**Setting the band gap of TiS3 (P2_1/m) by varying the strain along [010] under uniaxial stress**

The task is to find the strain along [010] under uniaxial stress at which TiS3 (P2_1/m) has a band gap of 0.537 eV, to within 0.020 eV. Each run uses PBE+D3(BJ) in VASP. Runs can only be done at 0, +1.5, +3 and +4.5 %. Nothing in between is available.

The search begins at 0 %, with a result of 0.236 eV. Run 1 was at an end of the available range. The value was too low. The search continues on the one remaining side. Setting +3 % gives 0.449 eV. A straight line through the last two runs reaches the target at about +4.2 %. The nearest available setting is +4.5 %, which gives 0.542 eV. This meets the tolerance, which ends the search after three runs.